**Finding the biaxial strain in the (111) plane at which TiCoSb (half-Heusler) reaches a target band gap**

Calculations with PBEsol in FLEUR MaX-R8.1 are used to find the biaxial strain in the (111) plane at which the band gap of TiCoSb (half-Heusler) equals 1.11 eV to within 0.01 eV. Within this work, runs are possible at -3, -2, -1 and 0 % and at no other settings.

First, −1 % is tried, giving 1.08 eV. This is too low, and a single run does not show which way to go, so a second run is made at −3 %. It gives 0.99 eV. According to a linear estimate from the last two runs, the target lies near −0.3 %. The closest available setting, 0 %, gives 1.11 eV. The tolerance is satisfied at this point, which concludes the search.